Searching among crystals that contain bromine for a given band gap

The goal is a crystal with a band gap of 3.081 eV, within 0.200 eV, from among 13 crystals that contain bromine. Each candidate is computed separately using PBEsol+D3 in GPAW. Prior to the calculations, each structure was relaxed using r2SCAN.

Known values of mean atomic mass for the candidates are listed below.

```
candidate              mean atomic mass (u)
RbZn2BBr2O3 (R32)                      48.3
Cs2AgBiI4Br2 (I4/mmm)                 125.0
Sr2IBr2Cl (P3m1)                       82.9
Rb12IBr10Cl (C2/m)                     82.8
Cs2AgBiBr6 (Fm-3m)                    106.2
Li2BrCl (Imma)                         32.3
Rb6IBr5 (C2/m)                         86.6
Sr2IBr3 (P-6m2)                        90.3
Li2BrCl (R-3m)                         32.3
Rb6Br5Cl (C2/m)                        79.0
CsAuBr3 (I4/mmm)                      113.9
Li2BrCl (Fd-3m)                        32.3
Li2BrCl (P4/mmm)                       32.3
```

For crystals that contain bromine, earlier results indicate that the band gap is mostly smaller where the mean atomic mass is higher. This serves as a guide.

For the first candidate, Rb12IBr10Cl, the calculated band gap is 3.627 eV. This is too high, so a crystal with a higher mean atomic mass is next: Sr2IBr3, with 90.3 u. It gives 3.040 eV. The target was 3.081 eV. This crystal meets it within the tolerance, so the search stops here.